Among 16 crystals of three elements, one with a minimum direct gap of 2.1 eV, within 0.2 eV, was sought. Candidates were calculated one after another with revTPSS, using VASP. The calculations used structures previously relaxed with PBEsol.

The following table gives the known mean atomic mass of each candidate.

```
candidate         mean atomic mass (u)
Si4GeC5 (P3m1)                    24.5
AlIn3O6 (Cm)                      46.7
Si2N2O (Cmc2_1)                   20.0
Ba2PCl (R-3m)                     85.3
BaCa3O4 (C2/m)                    40.2
Y3AlO6 (Cm)                       39.0
LiYSe2 (R-3m)                     63.4
Rb4GeS4 (P-43m)                   60.3
KTaO3 (R-3)                       53.6
InAlN2 (P-4m2)                    42.5
Zn6SeS5 (P-4m2)                   52.6
GaAgSe2 (I-42d)                   83.9
In2AsP (P-4m2)                    83.9
GaInS3 (C2/m)                     56.1
Ga2AsP (P-4m2)                    61.3
Ba2HfO4 (I4/mmm)                  73.9
```

Among crystals of three elements, a higher mean atomic mass had mostly gone with a smaller minimum direct gap in earlier results. The choice was guided by this.

The search began with BaCa3O4, which gave 3.0 eV.

A candidate with a higher mean atomic mass was needed because the result was too high. Zn6SeS5, with 52.6 u, gave 2.1 eV.

This crystal matched the target of 2.1 eV, and the search was ended after two runs.